To find the biaxial strain in its plane that gives Ge3SnSe4 (single layer) a minimum direct gap of 1.11 eV (within 0.01 eV), I ran a series of PBE calculations in VASP. Of all the settings one might want, only -1.6, -0.8, 0, +0.8 and +1.6 % can actually be computed.

Starting at 0 %, the calculation gives 1.16 eV. This is too high. One run does not show which direction to move in, so the second run is at -1.6 %, giving 1.05 eV. A straight line through the last two runs reaches the target at about -0.73 %. The nearest available setting is -0.8 %, which gives 1.11 eV. That falls within the tolerance around the target, which ends the search.